Finding the biaxial strain in the (001) plane that gives Cu2Ag3AuSn2 (Amm2) a wanted density

Using rSCAN in VASP, the density of Cu2Ag3AuSn2 (Amm2) is calculated at several values of the biaxial strain in the (001) plane until it comes to 10.697 g/cm³, within 0.007 g/cm³. The available settings are -2.25, -1.5, -0.75 and 0 %. Runs at other values are not possible.

Run 1 is at 0 %. It gives 10.553 g/cm³.

Current value: too low. Because stretching a crystal usually lowers its density, the search moves toward -1.5 %. Result: 10.651 g/cm³.

A linear estimate through the two latest runs points to about -2.20 %. Taking the nearest setting, -2.25 %, we obtain 10.697 g/cm³.

Since this lies within the tolerance, the setting is accepted and the search ends.